Among 15 crystals that contain zinc, the aim is to find one with a band gap of 1.5 eV, within 0.1 eV, by calculating the band gap with PBEsol in Quantum ESPRESSO 7.5 for one candidate after another.

Listed below is the formation energy of each candidate, taken from earlier calculations.

```
candidate                formation energy (eV/atom)
Zn8TeSe7 (R3m)                                -0.62
ZnO (wurtzite)                                -1.47
Zn3O4 (Fd-3m)                                 -1.05
ZnPbAsP (P3m1)                                 0.06
MgZn2SeS2 (I-4m2)                             -0.96
CaZnCd2F8 (Immm)                              -2.60
Ta2Zn2O7 (Fd-3m)                              -2.20
ZnCdSe2O6 (P2_1/c)                            -1.08
Mn6ZnInC2 (P4/mmm)                            -0.05
CaZn2O3 (I4/mmm)                              -1.87
Mn3Zn4Au (Cmmm)                                0.02
La2Zn3Ni2Pd2Ge3 (P-3m1)                       -0.52
HgZnTe2 (P6_3mc)                              -0.23
Zn4OsN4 (P-43m)                                0.46
ZnSeO3 (Pnma)                                 -1.11
```

Since earlier results for crystals that contain zinc show a higher formation energy mostly going with a smaller band gap, the candidates are chosen accordingly. The first candidate is ZnPbAsP, and its band gap comes out as 0.0 eV. The value falls short, so the choice falls on a lower formation energy: Zn3O4 (-1.05 eV/atom) yields 0.0 eV. That is too low, so a crystal with a lower formation energy comes next: Ta2Zn2O7, whose formation energy is -2.20 eV/atom. It gives 1.7 eV. By a linear estimate from the last two results, the target corresponds to a formation energy of about -2.06 eV/atom. The closest remaining candidate, CaZn2O3 at -1.87 eV/atom, gives 1.2 eV. No crystal was found. According to the guiding rule and the values computed so far, the wanted structure should have a formation energy between -2.20 eV/atom and -1.87 eV/atom, but no untried candidate has a value in that range. The closest result was the 1.7 eV obtained for Ta2Zn2O7.